An effective hole mass of 2.06 mₑ, within 0.08 mₑ, is sought among 12 crystals of space group P4/mmm that contain fluorine. Candidates are calculated one after another with PBEsol in VASP 6.6.1.

Earlier calculations provide the band gap of all candidates. They are collected in the table below.

```
candidate  band gap (eV)
MgCdF4               3.8
K2HF                 3.9
CaCdF4               4.1
Rb2MgZnF6            4.4
Cs2NaBiF6            3.2
ScH2F                2.0
RbBr2F               1.5
MgPbF4               3.6
ScHF2                2.9
Al2GaF9              5.0
SrMgF4               5.7
Al2InF9              4.5
```

For crystals of space group P4/mmm that contain fluorine, earlier results link a larger band gap with a larger effective hole mass in most cases. The choice of the next candidate followed this rule.

The search begins with CaCdF4, which gives 1.96 mₑ.

The result is below the target. So the next candidate has a larger band gap: Rb2MgZnF6, at 4.4 eV. It gives 1.17 mₑ.

The result for Rb2MgZnF6 goes against the rule of thumb. It lies further from the target. Factors other than the band gap matter as well. The search goes on. Since the result is too low, the next candidate has a larger band gap. This is SrMgF4, at 5.7 eV, and it gives 2.01 mₑ.

This crystal is therefore the one sought.